## Picking a crystal with a set minimum direct gap from crystals that contain antimony

Among 17 crystals that contain antimony, which one reaches a minimum direct gap of 0.47 eV, within 0.05 eV? Candidates are calculated one by one with r2SCAN in VASP. The crystal structures had been relaxed with PBEsol before these calculations.

The table lists the known mean atomic mass for each candidate.

| candidate | structure | mean atomic mass (u) |
|---|---|---|
| Al3SbAsP | Imm2 | 51.43 |
| Zn3AuSbO6 | R-3c | 55.53 |
| SbAsTe2S | Pm | 96.79 |
| YSbSe3 | Cc | 89.52 |
| Al2Ga3Sb5 | Imm2 | 87.19 |
| Al5Sb3AsP | R3m | 60.61 |
| Al4SbAs2P | Pmm2 | 51.31 |
| Al2Ga2SbAs3 | Fmm2 | 67.49 |
| LiSbTe2 | P-3m1 | 95.97 |
| B4SbAs2P | R3m | 43.23 |
| Al3Sb2As | P3m1 | 66.56 |
| Ga3In2Sb5 | Imm2 | 104.76 |
| AlGa5Sb6 | R3 | 92.18 |
| Al2Ga2SbAs3 | Amm2 | 67.49 |
| ScSbO4 | I4_1/amd | 38.45 |
| Al2GaInSb4 | Pmm2 | 90.69 |
| Al2GaSb2As | Cm | 73.69 |

Among crystals that contain antimony, a higher mean atomic mass mostly goes with a smaller minimum direct gap, at least in earlier results. That is a useful guide here.

Starting with Al2GaInSb4, the result is 0.95 eV. That is too high, so a crystal with a higher mean atomic mass comes next: Ga3In2Sb5, whose mean atomic mass is 104.76 u. It gives 0.21 eV. A straight line through the last two results puts the target at a mean atomic mass of about 99.82 u. Of those left, SbAsTe2S comes nearest (96.79 u), and it gives 0.28 eV. Since the result is below the target, I picked AlGa5Sb6, with a lower mean atomic mass of 92.18 u, and got 0.46 eV. Close enough: this is the crystal that was wanted.